The search covers 9 crystals that contain sulfur and looks for a minimum direct gap of 3.19 eV, allowing 0.07 eV. Candidates are calculated singly with PBEsol+D3(BJ), using GPAW. Before these calculations, the crystal structures had been relaxed with a different method, r2SCAN. The mean atomic mass of every candidate is already known and is listed in the table below.

```
candidate  structure  mean atomic mass (u)
Zn2GaAgS4     Pmn2_1                  54.6
Ga2SeS2         Imm2                  56.5
GaAgHg2S4     Pmn2_1                  88.4
MgZn2CdS4       P3m1                  49.5
MgS         P4_2/mnm                  28.2
CdSbS2Br        C2/m                  75.6
KAu3S2          C2/m                 115.7
Mg2GaAgS4     Pmn2_1                  44.3
NaSbS2          C2/m                  52.2
```

The choice is guided by earlier results for crystals that contain sulfur, where the minimum direct gap is mostly smaller when the mean atomic mass is higher.

The first candidate is Zn2GaAgS4, whose minimum direct gap comes out as 1.55 eV. This is too low, so the next candidate should have a lower mean atomic mass. The choice is Mg2GaAgS4, whose mean atomic mass is 44.3 u, and it gives 2.18 eV. Since the result lies below the target, a crystal with a lower mean atomic mass is taken next: MgS, at 28.2 u, which gives 3.16 eV. With this value the crystal meets the requirement, and no further candidates need to be calculated.